Using PBEsol in VASP, we calculate the static permittivity of Mg2GeO4 (spinel) at several values of the share of Mg replaced by Zn until it reaches 8.5, within 0.2. Here the available settings are 0, 25, 50, 75 and 100 %, and results exist for no others.

We begin at 50 % and obtain 10.6. That lies above the target. To learn which way to move, we add a run at 25 %, which gives 9.5. A straight line through the last two runs reaches the target at about 2 %. The nearest available setting is 0 %, which gives 8.4. With this result inside the tolerance, the search is finished.